**A search among crystals that contain hydrogen for a prescribed mean nearest-neighbour distance**

The question addressed here is which of 15 crystals that contain hydrogen has a mean nearest-neighbour distance of 2.13 Å, within 0.05 Å. The mean nearest-neighbour distance is calculated with PBEsol+D3(BJ) in SIESTA 5.4.2, one candidate at a time.

The known mean atomic masses of the candidates are listed in the table below.

| candidate | mean atomic mass (u) |
|---|---|
| H13C16NO2 (P-1) | 8 |
| GaH3NF3 (Aem2) | 18 |
| MgCdH4O4 (C2/m) | 20 |
| NaMgHBr2 (Pmmm) | 42 |
| AlH3 (Pnnm) | 8 |
| NaZnHBr2 (Pmmm) | 50 |
| CdH2O2 (P-3m1) | 29 |
| Ba2Na2H3F3 (P-4m2) | 38 |
| InH3NF3 (Aem2) | 24 |
| GaInH6N2F6 (Cm) | 21 |
| H4C5 (P2_1/c) | 7 |
| H6CNF (R3m) | 6 |
| NaCdHBr2 (Pmmm) | 59 |
| ZnH2SO5 (P-1) | 20 |
| PH13C16O2 (P-1) | 8 |

Among crystals that contain hydrogen, a higher mean atomic mass has mostly gone with a larger mean nearest-neighbour distance in earlier results, and the search makes use of this.

1. Starting with H4C5, the calculation gives a mean nearest-neighbour distance of 1.15 Å.
2. As the value falls short of the target, the next candidate is chosen with a higher mean atomic mass. This is NaMgHBr2 (42 u), which yields 2.45 Å.
3. A straight line through the last two results puts the target at a mean atomic mass of about 33 u. Of those left, CdH2O2 comes nearest (29 u), and it gives 1.25 Å.
4. A straight line through the last two results puts the target at a mean atomic mass of about 39 u. Ba2Na2H3F3 comes nearest among those left, at 38 u. It gives 2.22 Å.

After four runs, no crystal satisfying the criterion has been found. The results obtained and the rule that directed the search indicate a mean atomic mass in the range from 29 u to 38 u for the wanted crystal. No candidate that has not yet been tried lies in this range. The nearest value recorded is 2.22 Å, for Ba2Na2H3F3.